Question: at which pressure does the lattice parameter a of Co3Pt (Cu3Au type) reach 3.53 Å, within 0.01 Å? We answer it with calculations using PBEsol in GPAW 26.7.0. The available settings are 0, 5, 10, 15 and 20 GPa. There are no runs at any other setting.

First run, at 5 GPa: 3.59 Å. We know that pressure usually shortens the lattice parameters. With the current value too high, that points to 10 GPa, and the run there gives 3.57 Å.

Draw a straight line through the last two points: it hits the target near 20.0 GPa. We take 20 GPa, the closest setting, and get 3.53 Å. That meets the target of 3.53 Å within the tolerance, which ends the search.